Screening crystals that contain hydrogen for a target density

Aim: among 13 crystals that contain hydrogen, find one with a density of 5.70 g/cm³, within 0.20 g/cm³. Candidates are calculated one by one with PBE in GPAW. The table gives the known mean atomic mass for every candidate.

\begin{tabular}{lrr}
\hline
candidate & structure & mean atomic mass (u) \\
\hline
GaH3 & Fd-3m & 18.2 \\
SrH2 & fluorite & 29.9 \\
LuH2Cl & P6/mmm & 53.1 \\
ScHF & half-Heusler & 21.7 \\
BaTlSiH & P3m1 & 92.7 \\
ZnInH3 & cubic perovskite & 36.6 \\
SnH2 & fluorite & 40.2 \\
LuH2 & fluorite & 59.0 \\
KNaHI & P4mm & 47.5 \\
AlH2F & P4/mmm & 12.0 \\
NaHgH3 & cubic perovskite & 45.3 \\
NaZnP2HO7 & P-1 & 21.9 \\
K2FeCuH6 & P4/mmm & 20.4 \\
\hline
\end{tabular}

Earlier results for crystals that contain hydrogen show that a higher mean atomic mass mostly goes with a higher density, which guides the choice.

Starting with SnH2, the calculated density is 5.17 g/cm³. Since the result falls short of the target, the next candidate is chosen with a higher mean atomic mass. This is NaHgH3, with a mean atomic mass of 45.3 u, and its calculation yields 5.89 g/cm³. With this result the search has found its crystal, after two runs.